Our goal here: a minimum direct gap of 0.748 eV for VCoSi (half-Heusler), within 0.020 eV, by choosing the right biaxial strain in the (001) plane. All runs are done with PBE in Quantum ESPRESSO. Runs can only be done at the following settings: -3, -2, -1 and 0 %.

Starting at 0 %, we obtain 1.059 eV.

The first run used the setting at one end of the range, and its result was already too high. That leaves only the settings on one side, so the next run uses -1 %, which gives 0.965 eV.

Drawing a straight line through the last two results, the target lies near -3.3 %. The nearest available setting, -3 %, gives 0.752 eV.

The result lies within the tolerance, which completes the search.

All runs from this page are collected below, in the order in which they were done.

| strain (%) | minimum direct gap (eV) |
|---|---|
| 0 | 1.059 |
| -1 | 0.965 |
| -3 | 0.752 |